Finding the share of Cr replaced by Al at which Cr2CdS4 (spinel) attains a chosen Debye temperature

The aim here is to find at which share of Cr replaced by Al the Debye temperature of Cr2CdS4 (spinel) comes to 363.4 K, within 2.0 K. I answer this with r2SCAN+rVV10 calculations in the unnamed code. Calculations can be carried out only at the following settings: 0, 25, 50, 75 and 100 %.

The initial calculation at 100 % resulted in 392.0 K.

Starting from an extreme setting gave a value that was too high. With every remaining setting on one side, 75 % was tried next, and the result was 384.0 K.

A straight line through the last two runs reaches the target at about 11 %. The nearest available setting is 0 %, which gave 350.6 K.

The last two runs, joined by a straight line, point to about 29 %. At 25 %, the closest available setting, I obtained 363.2 K.

The result agrees with the target within the tolerance, and the search was complete after four runs.

Below, each of the runs described above appears in the order in which I performed it.

```
share replaced (%)  elastic Debye temperature (K)
100                                         392.0
75                                          384.0
0                                           350.6
25                                          363.2
```